# Crystals that contain antimony: looking for a chosen band gap

This search covers 14 crystals that contain antimony. The goal is a band gap of 0.5 eV within 0.1 eV, and we calculate candidates one at a time using G0W0@PBE in VASP. For the structures, we relied on a prior relaxation with PBEsol. Below is the mean atomic mass for all candidates, known before the search starts.

| candidate | structure | mean atomic mass (u) |
|---|---|---|
| Al4SbAs2P | I-4 | 51.31 |
| KSbF6 | Fm-3m | 34.36 |
| B2SbAs | P3m1 | 54.58 |
| Rb3Au3Sb2 | R-3m | 136.35 |
| Li2VSbO6 | R-3 | 28.26 |
| Ca4SbAsSe | P3m1 | 62.28 |
| Al3SbAsP | Cm | 51.43 |
| Al4Sb2AsP | Pmm2 | 57.17 |
| Al4SbAs3 | P-43m | 56.81 |
| Y2Ni2BiSb | R3m | 104.32 |
| Al3Sb2P | Imm2 | 59.24 |
| CaBe2Sb2 | P-3m1 | 60.32 |
| Sr3SbN | Pm-3m | 79.73 |
| Al3InSbAs3 | Cm | 67.79 |

Among crystals that contain antimony, a higher mean atomic mass has mostly gone with a smaller band gap in earlier results. We use that to guide the choice. The search begins with CaBe2Sb2. Its band gap is 0.9 eV. The value lies above the target, and Ca4SbAsSe, whose mean atomic mass of 62.28 u is higher, is tried next. The result is 1.8 eV. The result for Ca4SbAsSe moved away from the target, against the rule of thumb, so the mean atomic mass is clearly not all that counts. We carry on with the search. Being too high, this points towards a higher mean atomic mass. The candidate Sr3SbN, with a mean atomic mass of 79.73 u, gives 0.5 eV. That fits the target of 0.5 eV, so this crystal is the answer.